# Searching crystals of space group Imm2 for a set longitudinal speed of sound

Which of 12 crystals of space group Imm2 had a longitudinal speed of sound of 4.65 km/s, within 0.30 km/s? We calculated one candidate after another with PBE in VASP 6.6.1. Below is the mean atomic mass of each candidate, which was known before the search.

\begin{tabular}{lr}
\hline
candidate & mean atomic mass (u) \\
\hline
Al2GaAsN2 & 37.8 \\
Ta2AsP & 116.9 \\
Zn4HgTe5 & 110.0 \\
ScAlGaN3 & 30.6 \\
Al3SbAs2 & 58.8 \\
SiC & 20.0 \\
Al5As4P & 46.6 \\
SiSn & 73.4 \\
B3SbAs2 & 50.7 \\
GaIn4As3P2 & 81.6 \\
Zn5TeSe3S & 72.3 \\
Al2B3PN4 & 17.3 \\
\hline
\end{tabular}

Earlier results for crystals of space group Imm2 showed that those with a higher mean atomic mass mostly had a lower longitudinal speed of sound, and this guided the choice.

1. For the first candidate, GaIn4As3P2, the longitudinal speed of sound came out as 4.34 km/s.
2. The value fell short of the target, so we moved to a lower mean atomic mass and took SiSn (73.4 u), which gave 4.62 km/s.

This was the crystal being looked for, and the search ended there.